This search looks for the pressure giving MgGa2O4 (spinel) a minimum direct gap of 3.578 eV, with a tolerance of 0.030 eV. Each run is a PBE calculation in FLEUR. These runs used structures relaxed previously with PBEsol. The set-up allows 0, 1.5, 3 and 6 GPa only, so any answer has to come from one of these.

A first calculation at 0 GPa comes out at 3.374 eV.

As the opening run used the end-most setting and the result was too low, the search can only go one way from here. 3 GPa gave 3.506 eV.

The last two runs, joined by a straight line, point to roughly 4.6 GPa. Running at 6 GPa, the nearest available, gives 3.631 eV.

No setting hits the target. 3 GPa and 6 GPa are neighbours and 3.578 eV lies between their results, but neither is within the tolerance. Closest is 6 GPa at 3.631 eV. A straight line between the two reaches 3.578 eV at about 4.7 GPa.